Search among crystals of space group R3m that contain sulfur for a specified minimum direct gap

The aim is to find which of 13 crystals of space group R3m that contain sulfur has a minimum direct gap of 1.38 eV, to within 0.07 eV. The minimum direct gap is calculated for one candidate at a time with PBEsol in the unnamed plane-wave code.

The candidates and their formation energy, as obtained in earlier calculations, are tabulated below.

```
candidate	formation energy (eV/atom)
Cd5SeS4	-0.624
GeSnSeS	-0.351
Zn5Te3S2	-0.500
Zn4Se3S	-0.700
Mg5Zn3S8	-1.136
Be4CdSe2S3	-0.830
MgZn4Se4S	-0.789
Zn3CdSeS3	-0.728
MgZn3SeS3	-0.916
AgGaS2	-0.385
Zn2Cd2HgS5	-0.597
Zn2CdHgS4	-0.591
Mg4CdS5	-1.264
```

The choice is guided by earlier results for crystals of space group R3m that contain sulfur, in which a higher formation energy usually accompanies a smaller minimum direct gap.

1. The first candidate is Cd5SeS4, whose minimum direct gap comes out at 0.66 eV.
2. The result lies below the target. The next choice, Be4CdSe2S3, has a lower formation energy of −0.830 eV/atom and gives 2.09 eV.
3. Drawing a straight line through the two latest results gives a formation energy of about −0.728 eV/atom. Zn3CdSeS3, with −0.728 eV/atom, is the nearest of those remaining and gives 1.43 eV.

With this the search is complete after three runs: this is the crystal required.